Task: find the biaxial strain in the (110) plane that brings the density of KLaIrO4 (I4mm) to 7.168 g/cm³. The result may deviate by 0.007 g/cm³. We compute with SevenNet-l3i5 in SevenNet. Only the following settings can be computed: -0.75, 0, +0.75 and +1.5 %.

A run at 0 % comes first. It returns 7.216 g/cm³. The value so far is too high. We know that stretching a crystal usually lowers its density. The next setting is therefore +1.5 %. It gives 7.119 g/cm³.

Draw a straight line through the last two points. It meets the target near +0.74 %. At +0.75 %, the closest setting, we get 7.167 g/cm³. This is within the tolerance. The search ends.